Calculations with r2SCAN in VASP 6.6.1 are made, one candidate after another, to find which of 11 films that contain oxygen reaches an ionisation energy of 7.75 eV within 0.20 eV. For each of the candidates, the mean nearest-neighbour distance is already known from previous calculations and is shown below.

\begin{tabular}{lrrr}
\hline
candidate & crystal structure & film & mean nearest-neighbour distance (Å) \\
\hline
CaTiO3(001) & Pnma & 5.3 Å & 1.9394 \\
LuPO4(110) & I4\_1/amd & 7.2 Å & 1.6566 \\
ScInO3(0001) & R-3 & 4.8 Å & 2.0147 \\
TiWO4(100) & Pmn2\_1 & 5.7 Å & 1.8487 \\
BaCuO2(001) & Cmcm & 8.0 Å & 2.0560 \\
Ta2O5(010) & Pmmn & 6.5 Å & 1.9279 \\
Ag4WO4(110) & I4/mmm & 9.9 Å & 2.0859 \\
Sr2PdO3(010) & Immm & 4.0 Å & 2.1405 \\
Ba2YNbO6(110) & Fm-3m & 8.9 Å & 2.1531 \\
MgV2O6(010) & C2/m & 3.5 Å & 1.7229 \\
PbO2(001) & rutile & 8.5 Å & 2.1015 \\
\hline
\end{tabular}

Among films that contain oxygen, a larger mean nearest-neighbour distance has generally gone together with a lower ionisation energy in earlier results, and the search makes use of this.

The first calculation concerns TiWO4(100), and the result is 4.19 eV.

The value lies below the target. The search therefore turns to LuPO4(110), whose mean nearest-neighbour distance of 1.6566 Å is smaller, and obtains 7.79 eV.

The search thus ends with this crystal, whose value matches the target of 7.75 eV within the tolerance.